The question is which of 12 crystals of 5 elements has a minimum direct gap of 1.4 eV, within 0.1 eV. The minimum direct gap is calculated with r2SCAN+D3(BJ) in the unnamed plane-wave code, one candidate at a time.

From earlier calculations we already know the formation energy of each candidate:

| candidate | structure | formation energy (eV/atom) |
|---|---|---|
| ZnH10C10N2Cl4 | P2_1/c | -0.35 |
| HgH4C3Br2N | P-1 | -0.28 |
| As2H2C9S2Cl2 | P-1 | 0.14 |
| H2C10SO2F4 | P-1 | -0.49 |
| Hg3AsSe3SI | P6_3mc | -0.29 |
| H2C8SNF3 | P-1 | -0.38 |
| NiH12C12N2Cl4 | P-1 | -0.25 |
| AlGa2Tl3Se3S3 | Cm | -0.50 |
| Sc3ZnGaCdO8 | R3m | -2.85 |
| PH2C8SF3 | P-1 | -0.35 |
| ZnAl3GaCdO8 | R3m | -2.59 |
| PdH12C12N2Cl4 | P-1 | -0.24 |

Looking at earlier results for crystals of 5 elements, the ones with a higher formation energy mostly show a smaller minimum direct gap, so the formation energy serves as a guide in the choice. The first candidate is H2C8SNF3, and its minimum direct gap comes out at 2.4 eV. That is too high, so the next candidate should have a higher formation energy: As2H2C9S2Cl2, with 0.14 eV/atom. It gives 1.0 eV. A straight line through the last two results puts the target at a formation energy of about -0.01 eV/atom. Of the remaining candidates, PdH12C12N2Cl4 comes nearest (-0.24 eV/atom), and it gives 1.4 eV. So this crystal is the one, found after three runs.